A target density among crystals that contain silver

Which crystal, of 10 crystals that contain silver, reaches a density of 5.63 g/cm³, within 0.06 g/cm³? Candidates are calculated singly with r2SCAN0 in the unnamed plane-wave code. The mean atomic mass of each candidate is already known:

```
candidate    structure  mean atomic mass (u)
GaAgSe2          P-4m2                 83.88
Zn2GaAgTe4       I-42m                102.34
ZnCuAgSiS4         I-4                 49.14
ZnCuAgGeS4         I-4                 54.71
GaAgHg2Te4       I-42m                136.15
TiZnCuAgS4         I-4                 51.61
Al2GaAg3Se6         C2                 76.76
ZnCuAgSnS4         I-4                 60.47
ZnAg2SnSe3S         Cm                 83.60
AlAgSe2          P-4m2                 73.20
```

Among crystals that contain silver, a higher mean atomic mass has mostly gone with a higher density in earlier results. The choice follows this trend. Starting with AlAgSe2 gives 4.97 g/cm³. Too low. Next comes GaAgSe2, with a higher mean atomic mass of 83.88 u. Result: 5.66 g/cm³. The result lies within the tolerance, so this is the crystal being sought.